We looked among 14 crystals of space group P4/mmm that contain oxygen for one whose volume per atom came to 13.504 Å³, within 0.200 Å³, calculating one candidate after another with rSCAN in VASP.

The mean atomic mass was already known for every candidate, as the table below lists.

```
candidate	mean atomic mass (u)
CaTi2PbO6	44
LaYAl2O6	38
SrAl2SnO6	36
Ba2ScTaO6	60
Sr2HfNbO6	54
NaPbO2	66
TiSnPb2O6	68
BaSrZr2O6	50
VO2F	25
Sr2FeNiO6	39
LiGaO2	27
TaAlSn2O6	54
SbO2F	43
BaSc2ZrO6	41
```

This rule held for crystals of space group P4/mmm that contain oxygen in earlier results: those with a higher mean atomic mass mostly had a larger volume per atom. It shaped the order of the search.

1. First came VO2F, and its volume per atom turned out to be 12.439 Å³.
2. Since the value was below the target, SrAl2SnO6 was tried next, with a higher mean atomic mass of 36 u. The result was 10.130 Å³.
3. SrAl2SnO6 went against the rule of thumb and moved the result away from the target. Other factors besides the mean atomic mass were at work, and the search continued. With the result too low, the next pick was Ba2ScTaO6, whose mean atomic mass was higher at 60 u. It gave 14.001 Å³.
4. Too high, and the search moved to a lower mean atomic mass, choosing Sr2HfNbO6 (54 u), which gave 13.619 Å³.

The match was close enough to 13.504 Å³, and the search among the crystals ended with this one.